At which biaxial strain in the (010) plane does Fe2Co2NiPt (Amm2) reach a volume per atom of 12.207 Å³, within 0.020 Å³? We answer this with PET-OMat-S calculations in UPET. Runs can only be done at -1.2, 0, +1.2 and +2.4 %.

The first run, at 0 %, gives 12.046 Å³. The value so far is too low. Since stretching a crystal usually gives it more volume, the next run uses +1.2 %, which gives 12.155 Å³. Still short of the target, though in the right direction, we continue to +2.4 % and get 12.250 Å³. Among the available settings, none meets 12.207 Å³ within the tolerance. The two neighbours +1.2 % and +2.4 % enclose it, with +2.4 % closest at 12.250 Å³. Linear interpolation between their results gives about +1.9 %.